For AlAg (WC type), the aim is to find the strain along [0001] under uniaxial stress at which the minimum optical phonon frequency comes to 105.91 cm⁻¹, within 0.80 cm⁻¹, using SevenNet-0 calculations in SevenNet 0.13.0. Only the settings 0, +0.8, +1.6 and +2.4 % were available for the runs.

A first run is made at 0 % and gives 111.92 cm⁻¹. A value that is too high at an end of the range leaves just one direction to go. So the search moves to +1.6 %. This run gives 103.69 cm⁻¹. According to a linear estimate from the last two runs, the target lies near +1.17 %. The closest available setting, +0.8 %, gives 107.71 cm⁻¹. No setting reaches the target. The neighbouring settings +0.8 % and +1.6 % give results on either side of 105.91 cm⁻¹, but neither lies within the tolerance. The closer of the two is +0.8 %, with 107.71 cm⁻¹. A straight line between the two results reaches the target at about +1.16 %.